Screening of sheets that contain bromine for a target ionisation energy

An ionisation energy of 7.0 eV, within 0.1 eV, is the target for a search among 12 sheets that contain bromine. Each candidate is calculated in turn with r2SCAN in VASP 6.6.1. All structures had previously been relaxed using PBE. The table below lists the band gap of each candidate, taken from earlier calculations.

| candidate | band gap (eV) |
|---|---|
| CrCoS2Br2 | 0.545 |
| GeBrN | 1.868 |
| ZrBrN | 2.207 |
| HgSnBr6 | 2.252 |
| CdSnBr6 | 2.384 |
| CrSBr | 1.018 |
| TiBrN | 0.914 |
| Cr3CoS4Br4 | 0.551 |
| Mg2Br3Cl | 5.707 |
| MgSnBr6 | 2.459 |
| ZnSnBr6 | 2.365 |
| SnBrN | 1.710 |

Among sheets that contain bromine, a larger band gap has mostly gone with a higher ionisation energy in earlier results. The choice of candidate is guided by this. Calculation of the first candidate, CrSBr, yields 6.6 eV. With the result too low, GeBrN is calculated next, as its band gap of 1.868 eV is larger. The value obtained is 6.7 eV. A larger band gap is sought because the last value is too low. The candidate MgSnBr6 (2.459 eV) is taken and gives 7.7 eV. From a straight line through the two most recent points, a band gap of about 2.045 eV is expected to meet the target. Among those left, ZrBrN (2.207 eV) is nearest, and its result is 6.8 eV. As the last value lies below the target, ZnSnBr6, with a larger band gap of 2.365 eV, follows. It yields 7.5 eV. A smaller band gap is sought because the last value is too high. The candidate HgSnBr6 (2.252 eV) is taken and gives 7.4 eV. No crystal was found. The band gap sought was narrowed to the range from 2.207 eV to 2.252 eV by the results and the guiding rule, and no untried candidate falls within it. The closest value, 6.8 eV, was recorded for ZrBrN.